**Finding the strain along [001] under uniaxial stress that gives ZrTi3O8 (P-4m2) the minimum direct gap I want**

The question is at which strain along [001] under uniaxial stress the minimum direct gap of ZrTi3O8 (P-4m2) reaches 2.199 eV, within 0.006 eV, and PBE calculations in Quantum ESPRESSO 7.5 are used to find it. Only -3, -1.5, 0, +1.5 and +3 % are available as settings for the runs.

A first calculation at 0 % comes out at 2.226 eV.

The result lies above the target, and a second run at +3 % is needed to see which way the value moves. It comes out at 2.301 eV.

Following a linear estimate based on the last two runs, the target lies near −1.1 %. The nearest available choice, −1.5 %, gives 2.198 eV.

That falls within the tolerance, so no further runs are needed.

Here is the full list of runs, in the same order as I went through them above.

| strain (%) | minimum direct gap (eV) |
|---|---|
| 0 | 2.226 |
| 3 | 2.301 |
| −1.5 | 2.198 |